The search looks for the biaxial strain in the (0001) plane that brings the band gap of CsGeCl3 (R3m) to 2.00 eV within 0.01 eV, using PBE calculations in VASP 6.6.1. The available settings are -1.5, -0.75, 0, +0.75 and +1.5 %. Runs at other settings are not possible.

A first run at 0 % yields 2.08 eV. This is too high, and one run does not show which way to go, so a second run is made at +1.5 %. It gives 2.20 eV. The linear estimate from the last two runs is about −1.00 %. The next run uses the nearest available setting, −0.75 %, and gives 2.03 eV. The last step went the right way but not far enough, so the next run is at −1.5 %, further on. It gives 2.00 eV. This is within the tolerance, so the search ends.